## Share of P replaced by N as a means of adjusting the lattice parameter a of Ga4AsP3 (Pmm2)

The aim was to find the share of P replaced by N that brings the lattice parameter a of Ga4AsP3 (Pmm2) to 3.487 Å, within 0.030 Å. The calculations used MACE-MPA-0 in MACE. Only the settings 0, 33.3, 66.7 and 100 % can be computed.

We started at 0 % and obtained 3.930 Å.

Starting at the limit of the range, the first run gave too high a value. The remaining settings all lie on one side of it. Of these, 66.7 % comes next. Its run gives 3.506 Å.

This meets the tolerance. In total, the search required two runs.